**Search for a target effective electron mass in a set of crystals of space group Pmm2**

Which of 10 crystals of space group Pmm2 has an effective electron mass of 0.78 mₑ, within 0.02 mₑ? The effective electron mass is calculated for one candidate at a time with PBE in VASP 6.6.1. Earlier calculations provide the minimum direct gap for every candidate, as given in the following table.

| candidate | minimum direct gap (eV) |
|---|---|
| Ba3ZrTi2O9 | 2.6 |
| ZnCdTe2 | 0.7 |
| RbLuTeSe | 1.7 |
| LiZr2AlO6 | 2.5 |
| Ta3VO10 | 1.6 |
| Al3AsP2 | 1.5 |
| CsLuTeSe | 1.5 |
| Zr2HfSiO8 | 1.6 |
| KLuTeSe | 1.8 |
| TaPb2BiO6 | 1.9 |

The selection is guided by a trend seen in earlier results for crystals of space group Pmm2: those with a larger minimum direct gap tend to have a larger effective electron mass. The first candidate is LiZr2AlO6, with an effective electron mass of 0.55 mₑ. Being too low, the last result points to a larger minimum direct gap. Ba3ZrTi2O9, with 2.6 eV, is calculated next and gives 0.77 mₑ. The search concludes with Ba3ZrTi2O9, which gives 0.77 mₑ. In all, two runs were made.